Zn3Pt3Si2 (Pmmm): determination of the pressure that yields a specified density

The target is a density of 12.979 g/cm³ ± 0.040 g/cm³ for Zn3Pt3Si2 (Pmmm). The pressure is varied, and each setting is evaluated with PBEsol in VASP. Calculations are available only at 0, 4, 8 and 12 GPa.

Starting at 12 GPa gave 13.213 g/cm³. Because pressure raises the density, a result that is too high indicates on which side the next setting lies. 8 GPa was therefore run, giving 12.980 g/cm³. This lies within the tolerance, and the search was completed.